Calculations with LDA in GPAW tell us at which strain along [110] under uniaxial stress the volume per atom of TiNiCu (I4mm) equals 12.091 Å³ within 0.010 Å³. The available runs use -1, 0, +1 and +2 %, and nothing lies in between.

A first run at 0 % returns 12.050 Å³. So far the value is too low. We know that stretching a crystal usually gives it more volume. This points to +2 % as the next setting, and it yields 12.191 Å³.

From a straight line through the last two points, the target lies at about +0.6 %. The nearest setting, +1 %, gives 12.119 Å³. No available setting meets the target of 12.091 Å³. The neighbouring settings 0 % and +1 % bracket it, yet both miss the tolerance. Of the two, +1 % comes closest at 12.119 Å³, and a linear interpolation places the target near +0.6 %.